Calculations with PBEsol in the unnamed plane-wave code are made one candidate at a time to find which of 10 lanthanum vacancies has a defect formation energy of 12.08 eV, within 0.40 eV.

The table lists the outward shift of the neighbours of the candidates, as obtained in earlier calculations.

\begin{tabular}{lrrr}
\hline
candidate & crystal structure & defect & mean outward shift of neighbours (Å) \\
\hline
LaScO3 & Pnma & La vacancy, cell of 39 atoms & 0.294 \\
La6MgAl & P4/mmm & La vacancy (next to 2 Al, 8 La and 2 Mg), cell of 31 atoms & -0.104 \\
LaSn3 & Cu3Au type & La vacancy, cell of 31 atoms & -0.145 \\
La2Ni2Sn & P4/mbm & La vacancy, cell of 29 atoms & -0.046 \\
LaCl3 & P6\_3/m & La vacancy, cell of 23 atoms & 0.081 \\
LaIr3Ge2 & P6/mmm & La vacancy, cell of 35 atoms & -0.019 \\
RbLaS2 & R-3m & La vacancy, cell of 27 atoms & 0.267 \\
LaIn2N3 & P-3m1 & La vacancy, cell of 23 atoms & 0.125 \\
LaH2F & P6/mmm & La vacancy, cell of 31 atoms & 0.061 \\
LaScPd6 & P4/mmm & La vacancy, cell of 31 atoms & -0.095 \\
\hline
\end{tabular}

Earlier results for lanthanum vacancies show that a larger outward shift of the neighbours mostly comes with a higher defect formation energy. This trend guides the choice of candidates.

The calculation for the La vacancy in La2Ni2Sn, chosen first, gives a defect formation energy of 3.51 eV.

The result is too low. The next candidate, the La vacancy in RbLaS2, has a larger outward shift of the neighbours (0.267 Å) and gives 10.25 eV.

The value lies below the target, so the La vacancy in LaScO3, whose outward shift of the neighbours is larger at 0.294 Å, is calculated next. It gives 12.59 eV.

Outcome of the screening: no match. Expected range of outward shift of the neighbours, from the results and the search rule: 0.267 Å to 0.294 Å. Untried candidates in that range: none. Closest computed value: 12.59 eV, for the La vacancy in LaScO3.